**Memo: biaxial strain in the (0001) plane needed to reach a target maximum zone-centre phonon frequency without LO shift for MoSeS (P-6m2)**

To find the biaxial strain in the (0001) plane that brings the maximum zone-centre phonon frequency without LO shift of MoSeS (P-6m2) to 490 cm⁻¹ (within 2 cm⁻¹), a series of MACE-MPA-0+D3(BJ) calculations was run in MACE. Runs are available only at -2, -1, 0, +1 and +2 %.

At 0 %, the starting point, the result is 472 cm⁻¹. The result falls short of the target, and a single run cannot tell which way to move. At +2 %, the second run gives 451 cm⁻¹. On a linear estimate the target lies at about -1.7 %. Running at the nearest available setting, -2 %, yields 489 cm⁻¹. The result meets the target (490 cm⁻¹) within tolerance. Search complete.